This search looks for the biaxial strain in the (111) plane at which the volume per atom of Cd4Te3Se (P-43m) equals 34.03 Å³ within 0.10 Å³. Each run is a PBE+D3(BJ) calculation in CP2K. The workflow only runs at a fixed set of settings, so I can choose among -3, -1.5, 0, +1.5 and +3 % and no other values.

Starting at 0 %, I get 33.54 Å³. The value so far is too low. Since stretching a crystal usually gives it more volume, I moved to +1.5 %, which gave 34.06 Å³. The value is within the tolerance, which completes the search in two runs.